Here there are 16 crystals that contain oxygen, and the goal is the one whose bulk modulus comes to 127.4 GPa, within 6.0 GPa. Each candidate is calculated separately with MACE-MPA-0+D3(BJ), using MACE 0.3.16.

Earlier calculations provide the formation energy for all of the candidates, collected in this table:

```
candidate,formation energy (eV/atom)
Si2GePbO8 (C2),-2.10
Na2ScH4ClO4 (P4/nmm),-1.89
MgAl2Ga2CdO8 (Imm2),-2.50
SrZr2PbO6 (Pmm2),-3.04
Li3AlGa2O6 (C2/m),-2.46
Ba2SrTi3O9 (Cm),-3.34
Mg2ZnCdO4 (Amm2),-2.05
Mg2SiGeO6 (R3),-2.68
Mg3H4O5 (P-3m1),-2.11
Sc2AlGaO6 (R-3),-3.13
ScAl3O6 (Cm),-3.12
AlGaIn2O6 (P-6m2),-2.23
Hf4As2BrClO4 (P1),-2.31
InCuO2 (R-3m),-1.27
TiPbSeO2 (P4/mmm),-1.73
SiGeN2O (P2_1),-1.25
```

We lean on earlier results for crystals that contain oxygen here, which show that those with a higher formation energy mostly have a lower bulk modulus.

The first calculation is for SrZr2PbO6, and the result is 137.5 GPa. We're above the target, so we pick Mg2SiGeO6, whose formation energy of −2.68 eV/atom is higher. That gives 185.9 GPa. The rule of thumb let us down with Mg2SiGeO6, whose result moved away from the target. The formation energy is only part of the picture, and we continue. We're above the target, so we pick Na2ScH4ClO4, whose formation energy of −1.89 eV/atom is higher. That gives 29.0 GPa. A straight line through the last two results puts the target at a formation energy of about −2.39 eV/atom. Among the candidates left, Li3AlGa2O6 comes nearest with −2.46 eV/atom, and it gives 156.3 GPa. The linear estimate from the last two results is a formation energy of about −2.33 eV/atom. Of those left, Hf4As2BrClO4 is nearest, with −2.31 eV/atom, and it comes out at 125.5 GPa. With that result, close to 127.4 GPa, this crystal is the one the search was looking for.